The search determines the strain along [11-20] under uniaxial stress at which the density of Nb4VC2N3 (P-6m2) reaches 7.817 g/cm³ to within 0.005 g/cm³, using PBEsol calculations in VASP. Values exist only at -2.25, -1.5, -0.75 and 0 %, with no intermediate settings.

A first calculation at 0 % yields 7.754 g/cm³. It is known that stretching a crystal usually lowers its density. As the value obtained so far is too low, -0.75 % is chosen next and yields 7.785 g/cm³.

A linear estimate places the target at about -1.52 %. The run at the nearest setting, -1.5 %, yields 7.816 g/cm³. This meets the target within the tolerance and concludes the search.